Which of 12 crystals of space group R3m has a volume per atom of 9.689 Å³, within 0.600 Å³? The volume per atom is calculated with LDA in VASP 6.6.1, one candidate at a time. Already available for every candidate is its mean atomic mass:

```
candidate    mean atomic mass (u)
Si5Ge2C3                       32
ZnHgSeS                        94
Zn5Te4S                        87
Ge2Sn5C3                       77
Si3Sn2Pb2C3                    77
Sb3As                         110
HfSi2N4                        42
AlBAsN                         32
Al3BSb4                        72
Al2In2Sb3P                     85
Ge3C                           57
MnZnTe2                        94
```

In earlier results for crystals of space group R3m, mean atomic masses and volumes per atom mostly rise together: a higher mean atomic mass, a larger volume per atom. The selection follows this trend.

Starting with Ge2Sn5C3, the volume per atom comes out at 18.720 Å³. The result is above the target. We move to a lower mean atomic mass and take HfSi2N4 (42 u), which gives 9.877 Å³. Done: HfSi2N4, with 9.877 Å³.